Dependence of the mean nearest-neighbour distance of Ba2TiSnO6 (P4/mmm) on biaxial strain in the (001) plane

The biaxial strain in the (001) plane at which the mean nearest-neighbour distance of Ba2TiSnO6 (P4/mmm) reaches 2.1797 Å, within 0.0009 Å, is sought by calculations with rigid-ion Morse in LAMMPS. Runs are possible only at the following settings: -1.5, 0, +1.5 and +3 %.

The first run, at 0 %, gives 2.1725 Å.

The value obtained so far is too low. Since stretching a crystal usually moves its atoms apart, +1.5 % was run next, and 2.1799 Å was obtained.

The result is close enough to 2.1797 Å, so the search is ended. In total, two runs were made.